At which biaxial strain in the (11-20) plane does the in-plane stress of SiO2 (P6_222) come to 3.19 GPa, to within 0.50 GPa? Calculations with r2SCAN in VASP are used to answer this. Calculations are available only at the following settings: -2, -1, +1 and +2 %.

The initial setting is +2 %, and the corresponding result is 4.49 GPa. So far the result is too high. It is known that more stretching needs more tensile stress. The search therefore moves to -1 %, which yields -2.23 GPa. Linear estimation from the two latest results suggests a setting of about +1.4 %. The nearest one available, +1 %, returns 2.23 GPa. Between the neighbouring settings +1 % and +2 % the result passes the target of 3.19 GPa, but neither setting comes within the tolerance. The setting +1 % gives the closest value, 2.23 GPa. Interpolating linearly, the target would be reached at roughly +1.4 %.